# Reaching a target uniaxial stress in Mo2TeS3 (P3m1) by adjusting the strain along [0001] under uniaxial stress

For Mo2TeS3 (P3m1), the aim is a uniaxial stress of -0.8 GPa, within 0.1 GPa. The strain along [0001] under uniaxial stress is varied, and each setting is calculated with PET-OMat-S+D3(BJ) in UPET 0.3.1. Calculations are available only at -1.5, -0.75, +0.75 and +1.5 %.

A first run at -0.75 % gives -0.4 GPa. Because more stretching needs more tensile stress, the search can respond to a value that is too high in a definite way. It continues with -1.5 %. That run gives -0.8 GPa. The target of -0.8 GPa is thus met within the tolerance. The search ends after two runs.